# Finding the share of Nb replaced by Ta that gives NbBrN (P3m1) a target volume per atom

The aim is to find the share of Nb replaced by Ta at which NbBrN (P3m1) has a volume per atom of 16.401 Å³ to within 0.010 Å³, using LDA in SIESTA. We can carry out calculations at 0, 25, 50, 75 and 100 %, and at no other settings.

Starting at 0 %, we obtain 16.603 Å³. Starting from an extreme setting gave a value above the target. That leaves only the settings on one side, and 50 % comes next, at 16.564 Å³.

Since the last step did not go far enough, we went on to 75 %. It gives 16.462 Å³. The last two points, joined by a straight line, meet the target at about 90 %. We used 100 %, the nearest setting, which gives 16.407 Å³. That falls within the tolerance, which ends the search after four runs.